The target is a Fermi velocity of 5.69 ×10⁵ m/s ± 0.01 ×10⁵ m/s for MoC (WC type). The required pressure is found from PBE runs in CP2K. Calculations are available only at 0, 2.5, 5 and 10 GPa.

The run at 0 GPa returns 5.61 ×10⁵ m/s.

An end setting was tried first, and its result fell below the target. Settings on one side are left, so 5 GPa is run next, yielding 5.69 ×10⁵ m/s.

This meets the target of 5.69 ×10⁵ m/s within tolerance, ending the search after two runs.